# Finding the biaxial strain in the (110) plane that gives LaYSc2O6 (I-42m) a prescribed volume per atom

The question to be answered is at which biaxial strain in the (110) plane the volume per atom of LaYSc2O6 (I-42m) reaches 12.61 Å³, within 0.01 Å³. It is answered by calculations with PBEsol in GPAW. The settings at which a calculation may be performed are restricted to 0, +0.5, +1 and +1.5 %.

The first run, at 0 %, gives 12.51 Å³. It is known that stretching a crystal usually gives it more volume. With the current value too low, the setting is therefore moved to +1 %, and 12.65 Å³ is obtained. From a linear estimate based on the last two results, the target should be reached near +0.71 %. The run is therefore made at +0.5 %, the closest setting available, and 12.58 Å³ is obtained. No setting meets the tolerance. The neighbouring settings +0.5 % and +1 % give results on either side of 12.61 Å³, and the nearer of them, from +0.5 %, is 12.58 Å³. Linear interpolation between the two places the target at about +0.71 %.

A summary of all runs is given in the following table, arranged in the order in which they were made.

```json
[
  {"strain (%)": 0, "volume per atom (Å³)": 12.51},
  {"strain (%)": 1, "volume per atom (Å³)": 12.65},
  {"strain (%)": 0.5, "volume per atom (Å³)": 12.58}
]
```